The aim is a minimum direct gap of 3.73 eV (tolerance 0.02 eV) for ZrHfO4 (Cmmm), to be reached by adjusting the biaxial strain in the (001) plane. All runs are carried out with Quantum ESPRESSO at the PBE level. The available settings are restricted to -1.5, 0, +1.5 and +3 %.

The search is begun at 0 %, where 3.63 eV is found. This is too low. Since one run does not show which direction to take, a second run is made at +1.5 %, giving 3.53 eV. A straight line through the last two runs reaches the target at about -1.5 %. The nearest available setting, -1.5 %, gives 3.74 eV. With this result inside the tolerance, the search is complete after three runs.